### Setting the surface energy of Al3Ir (P6_3/mmc) by thickness of a film with (11-20) faces

This memo records a search for the thickness of a film with (11-20) faces at which Al3Ir (P6_3/mmc) has a surface energy of 1.24 J/m², within 0.01 J/m², using PBE in GPAW. Calculations can be carried out for 4.3, 6.4, 8.6 and 10.7 Å only, and at no other setting.

A first calculation at 4.3 Å returns 1.35 J/m². Result of the first run, made at an extreme setting: too high. This leaves settings on one side only. 6.4 Å is run next and gives 1.29 J/m². Continuing in the same direction, the run at 8.6 Å gives 1.24 J/m². The result meets the target of 1.24 J/m² within tolerance. The search ends after three runs.